Using the biaxial strain in the (001) plane to reach a given minimum direct gap for WMoO6 (Pmc2_1)

The task is to find the biaxial strain in the (001) plane at which WMoO6 (Pmc2_1) has a minimum direct gap of 2.339 eV, within 0.020 eV. The calculations are carried out with rev-vdW-DF2 in VASP 6.6.1. Calculations can only be run at the following settings: 0, +0.5, +1 and +1.5 %.

The first run, at 0 %, gives 2.298 eV.

At the extreme setting the value is too low. With no setting further out to try, the search has to continue on the opposite side, and +1 % is the next candidate. Its result is 2.446 eV.

From a straight line through the two most recent points, the target lies near +0.28 %. At +0.5 %, the nearest available setting, the result is 2.374 eV.

The target of 2.339 eV lies between the results for 0 % and +0.5 %, which are neighbouring settings, but neither result falls within the tolerance. The closer of the two is +0.5 %, with 2.374 eV. A straight line between the two results would reach the target at about +0.27 %.